Which of 16 crystals that contain manganese has a volume per atom of 12.5 Å³, within 0.4 Å³? We calculate the volume per atom for one candidate at a time with MACE-MPA-0 in MACE 0.3.16.

For all candidates, the mean atomic mass is available beforehand, as listed below.

| candidate | structure | mean atomic mass (u) |
|---|---|---|
| MnCo2Ni4Pt | I4/mmm | 75.3 |
| Mn2In8CuAu | P422 | 107.4 |
| SrMnSi2 | I4/mmm | 49.7 |
| MnBe3 | Cu3Au type | 20.5 |
| MnFePd | I4mm | 72.4 |
| MnFeNi | Fmm2 | 56.5 |
| VMn2AlO6 | R3 | 28.4 |
| Mn2Ni3Pt3 | Pmmm | 108.9 |
| Ta2VMn | P2/m | 116.9 |
| Mn2Co21B6 | Fm-3m | 48.7 |
| MnFeBi2O6 | R-3 | 62.5 |
| CaV4Mn3O12 | Im-3 | 30.0 |
| BaMn2As2 | I4/mmm | 79.4 |
| VMnBe | Ama2 | 38.3 |
| MnCo3Pd2Pt2 | Pmmm | 104.3 |
| Mn2GeB | Pmn2_1 | 48.3 |

The choice follows a trend in earlier results for crystals that contain manganese: where the mean atomic mass is higher, the volume per atom is mostly larger as well.

The first candidate is Mn2GeB, with a volume per atom of 11.2 Å³. This is too low, so the next candidate has a higher mean atomic mass: MnFeBi2O6, at 62.5 u. It gives 12.6 Å³. The search therefore ends with this crystal as the one sought.